Using LDA in SIESTA 5.4.2, we will calculate the effective electron mass of 11 crystals of four elements one by one until we find one at 0.464 mₑ, allowing a deviation of 0.010 mₑ. The table below collects the band gap for all candidates, known from earlier calculations.

```
candidate,structure,band gap (eV)
AlGaSbP,Pm,0.387
NaMgBO3,C2/c,3.918
AlCd2AgSe4,I-42m,0.809
BaSrBrN,P2/m,1.159
RbNaPb2Br6,P4/mmm,1.236
SiGe3Sn2N8,C2,1.484
SiGe2SnO8,Cmmm,1.668
Ga4In4Se5S3,Pm,0.556
Zn3GaInO6,R3m,1.248
Cd2PbTe2Se,Imm2,0.965
Ga4TeSe2S,R3m,0.514
```

Since earlier results for crystals of four elements show that a larger band gap mostly comes with a larger effective electron mass, the band gap gives us a hint about where to look.

1. Starting with RbNaPb2Br6, the calculation yields 0.166 mₑ.
2. This is too low, so a crystal with a larger band gap is taken next: NaMgBO3, with 3.918 eV. It gives 0.462 mₑ.

This is the crystal we were looking for, so the search is finished.